## Finding a target minimum direct gap among crystals of space group Amm2 that contain oxygen

Out of 8 crystals of space group Amm2 that contain oxygen, we look for a crystal whose minimum direct gap comes to 3.083 eV, allowing 0.070 eV. Its minimum direct gap is computed candidate by candidate with WC in Quantum ESPRESSO 7.5. Before these calculations, the crystal structures had been relaxed with a different method, namely PBE.

For each candidate, the mean atomic mass is known in advance, as shown in the following table.

```json
[
  {"candidate": "BaCaZr2O6", "mean atomic mass (u)": 45.6},
  {"candidate": "Ba2ZrTiO6", "mean atomic mass (u)": 51.0},
  {"candidate": "CaSn2PbO6", "mean atomic mass (u)": 58.1},
  {"candidate": "BaSn2PbO6", "mean atomic mass (u)": 67.8},
  {"candidate": "NaScZr2O6", "mean atomic mass (u)": 34.6},
  {"candidate": "Sr2HfTiO6", "mean atomic mass (u)": 49.8},
  {"candidate": "SrSn2PbO6", "mean atomic mass (u)": 62.8},
  {"candidate": "Hf3SnO8", "mean atomic mass (u)": 65.2}
]
```

Among crystals of space group Amm2 that contain oxygen, a higher mean atomic mass has mostly gone together with a smaller minimum direct gap in earlier results, and the search uses this to decide which candidate to try. Taking BaSn2PbO6 first, we obtain 1.288 eV. That result is too low, so a crystal with a lower mean atomic mass comes next: Sr2HfTiO6, whose mean atomic mass is 49.8 u. It gives 3.154 eV. A straight line through the last two results puts the target at a mean atomic mass of about 50.5 u. Of the candidates left, Ba2ZrTiO6 comes nearest, at 51.0 u, and it gives 3.126 eV. Because this result meets the target of 3.083 eV within the tolerance, this crystal is the one the search was after.